## Finding the share of Ga replaced by In that gives GaN (zinc blende) a desired transverse speed of sound

Calculations with PET-MAD-S 1.6 in UPET are used to determine the share of Ga replaced by In at which GaN (zinc blende) reaches a transverse speed of sound of 3.45 km/s, allowing a deviation of 0.07 km/s. Calculations are available only at 0, 25, 50, 75 and 100 %, so the answer can be given only in terms of these settings.

The first run, at 0 %, gives 4.24 km/s. The opening run used a setting at the limit of the range, and its value turned out to be too high. This left only one side of the range open, so the search moved on to 25 %, where the value was 3.80 km/s. The last two runs, joined by a straight line, suggest that the target lies at about 45 %. The next run therefore uses 50 %, the nearest setting available, and gives 3.42 km/s. This falls within the tolerance around the target of 3.45 km/s, so the search closes after three runs.